Selecting from films with (001) faces by electron affinity

Problem: which of the 10 films with (001) faces has an electron affinity of 4.441 eV, to within 0.200 eV? The electron affinity is calculated with PBE+D3(BJ) in GPAW, one candidate at a time. The geometries used here come from relaxations with PBEsol. For reference, earlier calculations provide the band gap of every candidate:

```
candidate       crystal structure    film  band gap (eV)
SiO2(001)                P4_12_12   5.3 Å            3.4
SiGeO4(001)                P2_1/c   9.4 Å            2.5
GeO2(001)                  rutile  11.6 Å            0.5
Na2CdSnS4(001)              I-42m  16.4 Å            0.6
LiSbS2(001)                  C2/c   5.5 Å            0.7
GeSnO4(001)                P2_1/c   9.8 Å            0.9
GaInO3(001)                  C2/m  11.8 Å            0.6
NaPF6(001)                  Fm-3m   3.9 Å            7.1
CaBr2(001)                   Pnnm  10.8 Å            4.3
LiF(001)                rock salt  16.0 Å            6.8
```

We are guided by earlier results for films with (001) faces: where the band gap is larger, the electron affinity is mostly smaller. Starting with LiF(001), the calculated electron affinity is 0.802 eV. Too low. We therefore take SiGeO4(001), whose band gap is smaller (2.5 eV), and obtain 4.460 eV. This crystal therefore meets the requirement, which ends the search.